## The volume per atom of ScRh (CsCl type) as a function of share of Rh replaced by Ru

A series of PBEsol calculations in VASP 6.6.1 was undertaken to establish the share of Rh replaced by Ru at which the volume per atom of ScRh (CsCl type) lies within 0.010 Å³ of 16.185 Å³. It should be noted that results can be obtained only at 0, 33.3, 66.7 and 100 %.

The initial run was made at 100 % and produced 15.910 Å³. The starting setting was the most extreme one available. Its value fell short of the target. Settings on the far side do not exist, so the search moved the other way. With 33.3 %, the value is 16.039 Å³.

The direction of the last step was correct, but its size was not sufficient. Proceeding further to 0 % gave 16.190 Å³. This lies within the tolerance of the target, and the search is concluded after three runs. An interpolation between the runs indicates that a value of exactly 16.185 Å³ corresponds to roughly 1.1 %.